Worked exercise: searching crystals of space group P3m1 that contain phosphorus for a given maximum zone-centre phonon frequency without LO shift

The task is to find, among 10 crystals of space group P3m1 that contain phosphorus, one whose maximum zone-centre phonon frequency without LO shift is 364.0 cm⁻¹ to within 5.0 cm⁻¹. Each candidate is calculated in turn with r2SCAN in the unnamed code. We start from known values. The volume per atom of each candidate has been calculated before, and the table shows the results.

| candidate | volume per atom (Å³) |
|---|---|
| Ga3AsP2 | 21.054 |
| AlIn2SbP2 | 26.889 |
| Ga3P2N | 17.195 |
| AlGaBiP | 25.655 |
| Ga6As5P | 22.314 |
| In6SbAs4P | 29.118 |
| AlInSbP | 27.264 |
| Ga5InP6 | 21.134 |
| AlGa5As2P4 | 21.381 |
| Al5GaAs3P3 | 21.651 |

Earlier calculations on crystals of space group P3m1 that contain phosphorus show that the maximum zone-centre phonon frequency without LO shift mostly decreases as the volume per atom increases. This rule, which we apply only to crystals of space group P3m1 that contain phosphorus, guides the choice.

1. Starting with AlGa5As2P4, we find a maximum zone-centre phonon frequency without LO shift of 462.4 cm⁻¹.
2. This is too high, so we turn to a crystal with a larger volume per atom: AlGaBiP, with 25.655 Å³. It gives 361.4 cm⁻¹.

We have found the crystal we were looking for, which ends the search.